# The work function of films with (110) faces and the search for a target value

Among 13 films with (110) faces, we looked for a work function of 3.490 eV, within 0.070 eV. The work function was computed with PBEsol in GPAW for one candidate at a time.

Earlier calculations give the mean nearest-neighbour distance of every candidate. These values are listed below.

| candidate | crystal structure | film | mean nearest-neighbour distance (Å) |
|---|---|---|---|
| HfCu(110) | CsCl type | 4.5 Å | 2.61 |
| CoMoSi(110) | half-Heusler | 5.8 Å | 2.31 |
| AlPt(110) | CsCl type | 8.6 Å | 2.58 |
| TiCuRu2(110) | P4/mmm | 8.7 Å | 2.52 |
| WMoSi4(110) | C2/m | 5.9 Å | 2.52 |
| Al2CoRu(110) | P4/mmm | 8.2 Å | 2.47 |
| LiBeCuIr(110) | F-43m | 5.9 Å | 2.33 |
| LiIn(110) | CsCl type | 14.2 Å | 2.94 |
| AlRu(110) | CsCl type | 10.5 Å | 2.57 |
| NaScCdHg(110) | P4mm | 9.8 Å | 2.94 |
| SrHf5(110) | P2/m | 5.6 Å | 2.90 |
| NaBi(110) | P4/mmm | 9.6 Å | 3.25 |
| TaP(110) | I4_1md | 7.0 Å | 2.45 |

The choice of candidates followed a trend from earlier results for films with (110) faces. In these, the work function mostly falls as the mean nearest-neighbour distance rises. We began with Al2CoRu(110), which gives 4.854 eV. To lower the result, we chose LiIn(110), whose mean nearest-neighbour distance is larger (2.94 Å). This gives 3.509 eV. The result is within the tolerance, so the search ends with this crystal after two runs.